To pin down the pressure at which Pt (fcc) had a density of 21.936 g/cm³, within 0.030 g/cm³, a series of PBEsol runs was made in VASP. Only a fixed set of settings was available for the simulations: 0, 2.5, 5 and 10 GPa.

A first calculation at 0 GPa yielded 21.568 g/cm³.
The value so far was too low. Since pressure raises the density, the next run used 5 GPa, which gave 21.928 g/cm³.
That was close enough to 21.936 g/cm³, and the search ended after two runs.